The effective hole mass across crystals of space group P3m1 and the search for a target value

Goal: an effective hole mass of 1.112 mₑ, within 0.020 mₑ, among 11 crystals of space group P3m1. Method: PBE in ABINIT, applied to one candidate after another.

The band gap of every candidate is known from earlier calculations. Here they are.

```
candidate    band gap (eV)
Y5GaN6               0.884
MgZn5Cd2Se8          0.874
AlGaInN3             0.801
Al3BN4               4.210
Na3Li3P2             1.081
Al5GaSb6             0.588
MgZn2TeS2            0.480
AlInP2               1.451
Si3GeC4              1.198
ScBN2                2.110
Si5GeC6              1.762
```

The trend holds within crystals of space group P3m1. Earlier results link a larger band gap to a larger effective hole mass in most cases. So the band gap guides the choice.

1. The search begins with AlGaInN3, which gives 0.537 mₑ.
2. The last result is too low. So the next candidate has a larger band gap: ScBN2, at 2.110 eV. It gives 1.124 mₑ.

That crystal meets the target of 1.112 mₑ. The search ends after two runs.